Selecting from crystals that contain magnesium by density

The task is to find, among 14 crystals that contain magnesium, a crystal with a density of 5.9 g/cm³ within 0.1 g/cm³. We use PW91 in VASP and treat the candidates one by one.

Before any calculation, we have the mean atomic mass of every candidate, as follows.

```json
[
  {"candidate": "LiMg (P4/mmm)", "mean atomic mass (u)": 15.62},
  {"candidate": "Mg2Hg2SeS3 (P3m1)", "mean atomic mass (u)": 78.12},
  {"candidate": "MgSnO3 (R-3)", "mean atomic mass (u)": 38.20},
  {"candidate": "Mg2Zn2SeS3 (P3m1)", "mean atomic mass (u)": 44.32},
  {"candidate": "MgAg (CsCl type)", "mean atomic mass (u)": 66.09},
  {"candidate": "MgNi3C (Pm-3m)", "mean atomic mass (u)": 42.48},
  {"candidate": "MgZnSe2 (R-3m)", "mean atomic mass (u)": 61.91},
  {"candidate": "MgRu2 (cubic Laves)", "mean atomic mass (u)": 75.48},
  {"candidate": "MgSc2O4 (spinel)", "mean atomic mass (u)": 25.46},
  {"candidate": "MgGa2O4 (spinel)", "mean atomic mass (u)": 32.54},
  {"candidate": "Mg2SeS (F-43m)", "mean atomic mass (u)": 39.91},
  {"candidate": "Mg2SeS (R3m)", "mean atomic mass (u)": 39.91},
  {"candidate": "MgSiO3 (C2/c)", "mean atomic mass (u)": 20.08},
  {"candidate": "MgGeN2 (R-3m)", "mean atomic mass (u)": 31.24}
]
```

Among crystals that contain magnesium, a higher mean atomic mass mostly goes with a higher density, as earlier results show. The search uses this relation to choose its candidates.

The first candidate is Mg2SeS (R3m), and its density comes out as 2.7 g/cm³. Too low a value calls for a higher mean atomic mass. With 75.48 u, MgRu2 fits, and its calculation yields 7.8 g/cm³. The last two results, joined by a straight line, point to a mean atomic mass of about 62.23 u. Of the candidates left, MgZnSe2 (61.91 u) comes closest, and its calculation returns 5.1 g/cm³. A straight line through the last two results puts the target at a mean atomic mass of about 65.93 u. Among the remaining candidates, MgAg comes nearest (66.09 u), and it gives 5.9 g/cm³. This crystal matches the target 5.9 g/cm³ and ends the search after four runs.